Finding the strain along [11-20] under uniaxial stress that gives GaInP2 (P3m1) the volume per atom we want

At which strain along [11-20] under uniaxial stress does GaInP2 (P3m1) reach a volume per atom of 23.642 Å³, within 0.020 Å³? I worked this out with PET-OMat-S calculations in UPET 0.3.1. For the setting itself, the options are limited to 0, +1, +2 and +3 %.

Starting at +3 %, the calculation gave 23.991 Å³. With the current value too high, and given that stretching a crystal usually gives it more volume, the sensible next step was +1 %. It produced 23.760 Å³. The last two runs, joined by a straight line, point to roughly 0.0 %. I used 0 %, the closest available, and it gave 23.642 Å³. That was close enough, so the search ended after three runs.